Matching a target volume per atom in SrTiO3 (cubic perovskite) through the biaxial strain in the (001) plane

Using PBE in the unnamed code, I searched for the biaxial strain in the (001) plane at which SrTiO3 (cubic perovskite) has a volume per atom of 13.01 Å³, within 0.04 Å³. Settings other than 0, +1.5, +3 and +4.5 % could not be run, so only those values are covered.

I began at 0 % and got 12.20 Å³.

Here the physics helps: stretching a crystal usually gives it more volume. With the current value too low, the search moves to +1.5 %, giving 12.46 Å³.

Drawing a straight line through the last two points puts the target near +4.7 %. At +4.5 %, the closest setting available, the result is 13.00 Å³.

Close enough: the result is within tolerance, and three runs were needed in total.